Which biaxial strain in the (100) plane brings the maximum zone-centre phonon frequency without LO shift of SiGe7 (Pmm2) to 409.9 cm⁻¹, within 1.0 cm⁻¹? The answer is sought with LDA in CP2K 2026.2. Calculations are available only at the following settings: -3, -1.5, 0, +1.5 and +3 %.

The first run, at 0 %, gives 397.1 cm⁻¹. This is too low, and one run does not show which way to go. A second run at -3 % gives 409.8 cm⁻¹. This lies within the tolerance of the target, so the search ends after two runs.